The task is to find the share of Hf replaced by Nb at which ZrHfCN (P3m1) has a lattice parameter a of 3.1933 Å, within 0.0040 Å. Calculations with SevenNet-l3i5, run in SevenNet, provide the answer. The available runs cover 0, 33.3, 66.7 and 100 % and nothing in between.

The search opens at 100 %, where the result is 3.1599 Å. The search began at one boundary of the settings, where the value proved too low. Moving to the only side left, it tries 33.3 % and finds 3.2214 Å. The last two results, joined by a straight line, suggest about 64 %. At 66.7 %, the nearest setting on offer, the value is 3.1936 Å. With 3.1936 Å at 66.7 %, the target is reached, after three runs.

Listed below, in order of execution, are the runs that the text has just walked through.

| share replaced (%) | a (Å) |
|---|---|
| 100 | 3.1599 |
| 33.3 | 3.2214 |
| 66.7 | 3.1936 |